### Finding the strain along [1-100] under uniaxial stress that gives CrN (P6_3/mmc) a chosen density

In this part I wanted to find out at which strain along [1-100] under uniaxial stress the density of CrN (P6_3/mmc) reaches 7.055 g/cm³, within 0.006 g/cm³. To answer this I ran calculations with PBEsol in Quantum ESPRESSO. The settings available to me were -3, -2, -1 and 0 %, and no others.

I started at 0 % and got 7.014 g/cm³. Because stretching a crystal usually lowers its density, and my value was too low, I tried -2 % next and obtained 7.097 g/cm³. A straight line through the last two runs reaches the target at about -1.0 %. The nearest setting I could use was -1 %, and it gave 7.055 g/cm³. The result is within the tolerance, which ended the search after three runs.